The task is to find the share of Si replaced by Ge at which Si (I4/mmm) has a density of 4.910 g/cm³, to within 0.100 g/cm³. The density is calculated with PBEsol in GPAW 26.7.0. Runs are possible at 0, 25, 62.5, 87.5 and 100 % and at no other setting.

Starting at 25 %, we obtain 2.967 g/cm³.

The first result falls short of the target. A second point is needed to see the direction, so we calculate at 62.5 % and get 4.023 g/cm³.

The last step went the right way but not far enough, so the next run is at 100 %, further on. It gives 4.954 g/cm³.

Since this value lies within the tolerance, no further run is needed.

If we interpolate between the runs, exactly 4.910 g/cm³ corresponds to about 98.2 %.